To find which of 12 crystals of two elements has a maximum zone-centre phonon frequency without LO shift of 240.34 cm⁻¹ within 10.00 cm⁻¹, I calculated the candidates one by one with PET-OMat-S in UPET.

Earlier calculations provide the volume per atom for each candidate, as listed in the following table.

\begin{tabular}{lr}
\hline
candidate & volume per atom (Å³) \\
\hline
In2Ni3 (R-3m) & 15.49 \\
Li3Cu (Cu3Au type) & 15.04 \\
Ta2Nb3 (R-3m) & 18.29 \\
SiC (rock salt) & 8.36 \\
TiO2 (C2/m) & 12.23 \\
ZrAu2 (I4/mmm) & 19.04 \\
SiGe (P-3m1) & 22.00 \\
Cu7Pd (Fm-3m) & 12.34 \\
RbAu (CsCl type) & 36.95 \\
LuCo2 (cubic Laves) & 14.62 \\
GaAu3 (Cu3Au type) & 17.74 \\
In3Ag2 (P-3m1) & 23.98 \\
\hline
\end{tabular}

For crystals of two elements, earlier calculations show that the maximum zone-centre phonon frequency without LO shift mostly falls as the volume per atom rises: a larger volume per atom usually comes with a lower maximum zone-centre phonon frequency without LO shift. This guided my choice.

The first candidate is Ta2Nb3, whose maximum zone-centre phonon frequency without LO shift comes out as 184.84 cm⁻¹. To raise the result, I turned to In2Ni3, which has a smaller volume per atom of 15.49 Å³. Its result is 246.14 cm⁻¹. This crystal is therefore the one I was looking for.